PBEsol calculations in the unnamed plane-wave code are used to find the biaxial strain in the (0001) plane that gives ZnGeO3 (R-3) a band gap of 2.551 eV. A result within 0.040 eV counts as a match. Calculations can be run at -2.4, -1.2, 0, +1.2 and +2.4 % and at no other settings.

At 0 %, the first result is 2.367 eV. Too low. A single run cannot show the direction, so +1.2 % is tried next. It gives 2.179 eV. A linear estimate from the last two runs puts the target near −1.2 %. The run is made at −1.2 %, the closest available setting. The result is 2.532 eV. The search ends here, after three runs. The result is within the tolerance.

Runs, in the order performed:

```
strain (%)  band gap (eV)
0                   2.367
1.2                 2.179
−1.2                2.532
```